We sought the pressure at which the lattice parameter c of TaVO5 (Pm) reaches 6.26 Å, within 0.01 Å, using r2SCAN calculations in VASP 6.6.1. The calculations are limited to 0, 1.5, 3 and 4.5 GPa.

The starting point was 0 GPa, which gave 6.42 Å. So far the result is too high. It is known that pressure usually shortens the lattice parameters. The search therefore moves to 3 GPa. There the value is 6.30 Å. From the last two runs, a linear estimate puts the target at about 4.0 GPa. The run at the nearest setting, 4.5 GPa, yielded 6.25 Å. This meets the tolerance. In total, the search required three runs.